Using r2SCAN in VASP 6.6.1, we calculate the c-axis phonon-limited hole mobility at 300 K of candidates from a set of 12 crystals that contain indium, one at a time, until one lies within 10.0 cm²/(V s) of 270.8 cm²/(V s). Mobilities combine HSE06 bands (VASP) with GGA electron–phonon couplings (Quantum ESPRESSO).

For each candidate, the effective hole mass is known from previous calculations:

| candidate | structure | hole mass (mₑ) |
|---|---|---|
| Al2InAsP2 | I-4m2 | 0.3 |
| Sc2AlInN4 | P3m1 | 0.6 |
| InSiCN | P3m1 | 0.5 |
| ScInN2 | P4/nmm | 0.5 |
| Y2AlInN4 | P3m1 | 0.5 |
| AlGaInP3 | P3m1 | 0.3 |
| In2BP3 | I-4m2 | 0.2 |
| AlIn2AsP2 | I-4m2 | 0.2 |
| AlGa2InAs4 | P-4m2 | 0.1 |
| GaInP2 | P-4m2 | 0.2 |
| InBN2 | P-4m2 | 0.3 |
| YScIn2N4 | R3m | 0.4 |

For crystals that contain indium, earlier results suggest that the effective hole mass and the c-axis phonon-limited hole mobility at 300 K move in opposite directions: a larger effective hole mass mostly means a lower c-axis phonon-limited hole mobility at 300 K. The choice of candidate follows this rule. We start with Y2AlInN4, which gives 0.0 cm²/(V s). We are below the target. The next crystal, AlGa2InAs4, has a smaller effective hole mass (0.1 mₑ) and gives 270.0 cm²/(V s). This is the crystal we were looking for, so the search stops here.